The target is a mean nearest-neighbour distance of 2.698 Å for TiSi (Cmmm), within 0.004 Å. The setting to vary is the biaxial strain in the (010) plane. Each run uses RPBE in VASP. We can run the calculation at 0, +1.5, +3 and +4.5 %, and at no other setting.

We start at 0 %. The result is 2.656 Å. The value so far is too low. We know that stretching a crystal usually moves its atoms apart. The next setting is therefore +3 %. It gives 2.736 Å. A straight line through the last two runs reaches the target at about +1.6 %. The nearest available setting is +1.5 %. It gives 2.696 Å. The result is close enough to 2.698 Å. No further run is needed.